### Reaching a target density in Al2In5N7 (C2) by varying the biaxial strain in the (001) plane

The task is to find the biaxial strain in the (001) plane that brings the density of Al2In5N7 (C2) to 6.076 g/cm³, within 0.010 g/cm³. Each run is a PET-OMat-S calculation in UPET 0.3.1. Only the settings -1.6, -0.8, 0, +0.8 and +1.6 % are open to us.

The starting point is 0 %. There the value is 6.022 g/cm³. So far the value is too low. We know that stretching a crystal usually lowers its density. The search therefore moves to -0.8 %. The result is 6.074 g/cm³. The target was 6.076 g/cm³. This result lies within the tolerance, so we stop after two runs.